# Crystals with the wurtzite structure: search by minimum optical phonon frequency

The goal is a minimum optical phonon frequency of 50 cm⁻¹, within 1 cm⁻¹, among 9 crystals with the wurtzite structure. We calculate candidates one by one with PET-OMat-S+D3(BJ) in UPET.

The following table gives the mean nearest-neighbour distance of the candidates, taken from earlier calculations.

```
candidate  mean nearest-neighbour distance (Å)
ZnS                                       2.33
ZnO                                       1.99
CdS                                       2.54
AlSb                                      2.66
ZnSe                                      2.45
ZnTe                                      2.64
GaAs                                      2.46
CdTe                                      2.82
CdSe                                      2.65
```

Earlier results for crystals with the wurtzite structure show that those with a larger mean nearest-neighbour distance mostly have a lower minimum optical phonon frequency. We use this to guide the choice.

We begin with ZnO and obtain a minimum optical phonon frequency of 96 cm⁻¹. Since the value is too high, we try ZnSe, which has a larger mean nearest-neighbour distance (2.45 Å). It gives 50 cm⁻¹. The search therefore ends with this crystal as the one we are looking for.